This part of the work searches over biaxial strain in the (0001) plane for SiPbN2 (P3m1) until its minimum direct gap matches 1.177 eV to within 0.006 eV, using PBE+D3(BJ) calculations in ABINIT 10.8.3. We can carry out the calculations at -1, -0.5, 0, +0.5 and +1 %, and at no other settings.

First up is the run at 0 %, which gives 1.247 eV. Too high so far. To see which way the value moves, we ran a second point at +0.5 % and got 1.275 eV. Drawing a straight line through the last two results puts the target near -1.25 %. We ran the closest available setting, -1 %, and got 1.180 eV. We are now within the tolerance of the target, so no further runs are needed. In total the search took three runs.

The table below lists every run described above, in the order in which it was done.

| strain (%) | minimum direct gap (eV) |
|---|---|
| 0 | 1.247 |
| 0.5 | 1.275 |
| -1 | 1.180 |